## Locating the strain along [001] under uniaxial stress that yields a desired effective electron mass for As2H2C9S2Cl2 (P-1)

The aim is an effective electron mass of 3.07 mₑ (tolerance 0.07 mₑ) for As2H2C9S2Cl2 (P-1), to be reached by varying the strain along [001] under uniaxial stress. Calculations use rVV10 in the unnamed plane-wave code. Calculations are available only at -1.5, 0, +1.5 and +3 %.

The search begins at 0 %, with a result of 2.41 mₑ.

The value is too low. To learn which way to move, a second run at +3 % is made, giving 1.69 mₑ.

The last two results, joined by a straight line, meet the target at roughly -2.7 %. At -1.5 %, the nearest setting, the calculation yields 3.07 mₑ.

This value falls inside the tolerance, which concludes the search.